Finding the biaxial strain in the (001) plane that sets the density of SiSn (rock salt)

We look for the biaxial strain in the (001) plane at which SiSn (rock salt) has a density of 5.35 g/cm³, within 0.01 g/cm³. The runs use PBE in SIESTA. We can only run the calculations at -1.5, -0.75, 0, +0.75 and +1.5 %.

At 0 %, the first run gives 5.32 g/cm³.

The value so far is too low. Since stretching a crystal usually lowers its density, the next setting is −1.5 %. It gives 5.47 g/cm³.

The results at −1.5 % and 0 % bracket the target. The run at −0.75 %, in between, gives 5.39 g/cm³.

Between −0.75 % and 0 % there is no further setting to try. Their results enclose the target of 5.35 g/cm³, yet neither meets the tolerance. The best is 0 %, at 5.32 g/cm³. A linear estimate puts the target at about −0.32 %.